Selection of crystals that contain selenium by minimum direct gap

Among 9 crystals that contain selenium, a crystal with a minimum direct gap of 4.115 eV within 0.100 eV is sought. The minimum direct gap is obtained for one candidate after another from HSE06@PBE calculations in GPAW. Structural relaxation was carried out in advance with r2SCAN, not with the method used for the values reported here.

Known values of the mean atomic mass for the candidates are as follows.

```
candidate   structure  mean atomic mass (u)
Cd5SeS4          Imm2                  76.9
Cd2PbTe2Se       Imm2                 127.7
Mg3Se2S         P-3m1                  43.8
SrSe        rock salt                  83.3
ZnPbTeSe         P3m1                 119.8
Pb8Se5S3         Pmmm                 134.3
CdSeO4         Pmn2_1                  42.6
ZnSe           P6_3mc                  72.2
PbSe2O5        P2_1/c                  55.6
```

Previous results for crystals that contain selenium suggest that a higher mean atomic mass is mostly accompanied by a smaller minimum direct gap. The next candidate is chosen on this basis. The initial candidate is Mg3Se2S, which gives 3.681 eV. The result lies below the target, so CdSeO4 is taken next because of its lower mean atomic mass of 42.6 u. It gives 4.172 eV. This is the crystal in question, and no further candidates are examined.